### Searching among crystals that contain magnesium for a given band gap

Among 11 crystals that contain magnesium, we look for one with a band gap of 0.80 eV, within 0.10 eV. The band gap is calculated with LDA in VASP 6.6.1 for one candidate after another. For each candidate, the table lists the volume per atom from earlier calculations.

| candidate | volume per atom (Å³) |
|---|---|
| MgS (wurtzite) | 21.8 |
| MgS (zinc blende) | 21.8 |
| CsMgBiO3 (Cm) | 21.4 |
| CaMg (R-3m) | 29.9 |
| MgTl (CsCl type) | 22.6 |
| Mg3Si4H2O12 (P-1) | 10.4 |
| Mg2Sn (antifluorite) | 24.5 |
| MgTe (NiAs type) | 24.9 |
| CaMg (P4/mmm) | 28.6 |
| MgS (Imm2) | 21.8 |
| MgSe (rock salt) | 19.5 |

Among crystals that contain magnesium, a larger volume per atom has mostly gone together with a smaller band gap in earlier results, and this guides our choice.

Starting with MgS (zinc blende), we obtain 3.38 eV. The result is above the target. We therefore try CaMg (P4/mmm), with a larger volume per atom of 28.6 Å³, and obtain 0.00 eV. Joining the last two results by a straight line, we expect the target at a volume per atom near 27.0 Å³. The closest remaining candidate is MgTe (24.9 Å³), which gives 0.74 eV. This value is within the tolerance, so this crystal is the one we wanted.